# Finding a set energy above the bulk among sheets that contain lead

Search over 11 sheets that contain lead for an energy above the bulk of 0.157 J/m², within 0.010 J/m². Method: r2SCAN+rVV10. Program: VASP. One candidate per run.

Mean nearest-neighbour distance for each candidate, from earlier calculations:

| candidate | form | mean nearest-neighbour distance (Å) |
|---|---|---|
| SnPbO2 | single layer | 2.23 |
| PbIF | single layer | 2.82 |
| PbI2 | 3 layers | 3.23 |
| PbSe | 3 layers | 2.81 |
| SnPb3O4 | 2 layers | 2.24 |
| MgPbO2 | 2 layers | 2.12 |
| SnPbTe2 | single layer | 2.95 |
| PbIBr | single layer | 3.10 |
| PbSb2Te4 | single layer | 3.08 |
| PbBr2 | 3 layers | 3.03 |
| ZnPbO2 | 4 layers | 2.09 |

For sheets that contain lead, earlier results indicate that the energy above the bulk is mostly lower where the mean nearest-neighbour distance is larger. The search uses this to decide which candidate to try.

1. The first candidate is SnPbO2. Its energy above the bulk is 0.400 J/m².
2. This is too high. The next candidate is PbBr2, whose mean nearest-neighbour distance is larger, at 3.03 Å. It gives 0.162 J/m².

This crystal meets the target. Done.